Screening crystals of four elements for a given maximum zone-centre phonon frequency without LO shift

This section looks for a crystal among 10 crystals of four elements whose maximum zone-centre phonon frequency without LO shift is 317 cm⁻¹, give or take 20 cm⁻¹. Candidates are calculated one by one with PBEsol in VASP.

Below we list the mean atomic mass, which is already available for all candidates.

```
candidate   structure  mean atomic mass (u)
Li2TlBiCl6      Fm-3m                  64.0
SnPb4Te3S2       R-3m                 139.4
ZrTiGe2O6        P4mm                  38.0
Cd2HgSeS2        Imm2                  94.8
AlCoCuIr        F-43m                  85.4
Ca2ZrPbO6       Fm-3m                  47.5
ZnAg2SnS4       I-42m                  66.0
Sr2LaTaO6         R-3                  59.1
Al2BSbAs2       I-4m2                  56.1
Sc3AlInN5          Cm                  34.7
```

Earlier results for crystals of four elements show that those with a higher mean atomic mass mostly have a lower maximum zone-centre phonon frequency without LO shift, which helps guide the choice here.

Starting with SnPb4Te3S2, the calculation gives 205 cm⁻¹.

The value falls short, so we move to Cd2HgSeS2, with a lower mean atomic mass of 94.8 u, and obtain 281 cm⁻¹.

A linear estimate through the two most recent results gives a mean atomic mass of about 73.7 u. Of the candidates still available, ZnAg2SnS4 lies nearest at 66.0 u, and its result is 329 cm⁻¹.

It therefore matches the target of 317 cm⁻¹, and the search is complete.